Sought among 10 crystals that contain bismuth: a formation energy of −1.660 eV/atom, within 0.060 eV/atom. Candidates are calculated one at a time with PBEsol in the unnamed code.

From previous calculations, the candidates have the following mean nearest-neighbour distances:

| candidate | mean nearest-neighbour distance (Å) |
|---|---|
| LiBiS3 (R-3c) | 2.43 |
| YBi3Se2O4 (Amm2) | 2.45 |
| RuBiO3 (R3c) | 2.10 |
| BiSbAsPO8 (Pm) | 1.70 |
| Al2In2BiAs3 (Pm) | 2.53 |
| Cu2BiSbS4 (Pmn2_1) | 2.33 |
| LiMgBi (half-Heusler) | 2.81 |
| K2TaBiO6 (P4/mmm) | 2.18 |
| BiSbSe4 (Cmmm) | 2.74 |
| Al2BiP (P3m1) | 2.48 |

Previous results for crystals that contain bismuth mostly pair a larger mean nearest-neighbour distance with a higher formation energy, and candidates are chosen accordingly.

For Al2BiP, the first candidate, formation energy is −0.115 eV/atom. The result is too high, which points to a smaller mean nearest-neighbour distance. The next candidate is therefore BiSbAsPO8, with a mean nearest-neighbour distance of 1.70 Å, and it gives −1.639 eV/atom. Match found after two runs: this crystal meets −1.660 eV/atom within tolerance.